Determination of the biaxial strain in the (0001) plane at which Zr2HfPb3O9 (P3m1) attains a prescribed density

It is asked at which biaxial strain in the (0001) plane the density of Zr2HfPb3O9 (P3m1) reaches 8.010 g/cm³, within 0.020 g/cm³. The question is answered by calculations with LAK in VASP 6.6.1. The settings open to calculation are restricted to -1.5, 0, +1.5 and +3 %.

A first calculation is made at 0 %, giving 8.325 g/cm³. The value obtained so far is too high. Since stretching a crystal usually lowers its density, the next run is made at +1.5 %, which gives 8.173 g/cm³. If the last two runs are joined by a straight line, the target is reached at about +3.1 %. The nearest setting that can be used is +3 %, where the value is 8.020 g/cm³. This is within the tolerance, and the search ends.